The pressure at which the lattice parameter a of Zr2HfTiO8 (P-4m2) reaches 3.524 Å, within 0.003 Å, was determined by calculations with r2SCAN in the unnamed code. The settings at which runs are possible are limited to 0, 4, 8 and 16 GPa.

A value of 3.542 Å was obtained from the first run, at 0 GPa. The run so far gave a value that is too high, and pressure usually shortens the lattice parameters. This points towards 4 GPa, which was run next and gave 3.524 Å. This agrees with the target of 3.524 Å within the tolerance. In total, two runs were made.